Matching a required surface energy within a set of films that contain tantalum

Target: a surface energy of 2.195 J/m², within 0.090 J/m², among 12 films that contain tantalum. Each candidate is calculated with PBEsol in Quantum ESPRESSO 7.5, one after the other.

Earlier calculations provide the mean nearest-neighbour distance for the candidates as follows.

| candidate | crystal structure | film | mean nearest-neighbour distance (Å) |
|---|---|---|---|
| TaWO4(010) | Cmmm | 7.0 Å | 1.956 |
| TiTa(010) | Cmmm | 11.5 Å | 2.722 |
| Sc2TaNbO8(001) | Immm | 3.4 Å | 2.000 |
| TaMoN2(10-10) | P-3m1 | 5.0 Å | 2.105 |
| Ta2B(001) | Pbcn | 11.3 Å | 2.193 |
| Na2TaNbO6(11-20) | R-3 | 8.2 Å | 1.985 |
| Ta2WMo2(010) | Fmmm | 9.1 Å | 2.702 |
| HfTa3(010) | Cmmm | 9.5 Å | 2.797 |
| Ta2W2Mo3(110) | C2/m | 8.7 Å | 2.630 |
| Ta3NbC4(010) | C2/m | 4.7 Å | 2.162 |
| LiTaO3(11-20) | R3c | 7.7 Å | 1.895 |
| Ta3CN2(010) | Amm2 | 18.3 Å | 2.060 |

In films that contain tantalum, the surface energy is mostly higher when the mean nearest-neighbour distance is larger, as earlier results show. The search uses this trend to pick candidates.

The search starts with Ta3NbC4(010), which gives 3.722 J/m². Too high. The next candidate, LiTaO3(11-20), has a smaller mean nearest-neighbour distance of 1.895 Å and gives 1.456 J/m². From the last two results, a linear estimate puts the target at about 1.982 Å in mean nearest-neighbour distance. Among those left, Na2TaNbO6(11-20) is nearest at 1.985 Å, and its result is 1.187 J/m². Against expectation, Na2TaNbO6(11-20) moves the result away from the target. Since mean nearest-neighbour distance does not account for everything, the search proceeds. To raise the result, the search moves to a larger mean nearest-neighbour distance, choosing TaMoN2(10-10) (2.105 Å). Its result is 2.194 J/m². With this value inside the tolerance, the crystal is the one sought, and the workflow finishes after four runs.